The strain along [100] under uniaxial stress at which BaTiO3 (P4mm) has the wanted minimum direct gap

The question is which strain along [100] under uniaxial stress gives BaTiO3 (P4mm) a minimum direct gap of 2.176 eV, to within 0.004 eV. I answered it with PBEsol calculations in CP2K 2026.2. All structures had been relaxed with r2SCAN before these runs. Runs are only available at -1, -0.5, 0, +0.5 and +1 %.

First run at 0 %, result 2.200 eV. That is too high, and one run doesn't tell which way to go, so I tried +1 %: 2.157 eV. Drawing a straight line through the last two results gives about +0.56 %. At +0.5 %, the closest setting, the result is 2.178 eV. That is close enough, so the search stops after three runs.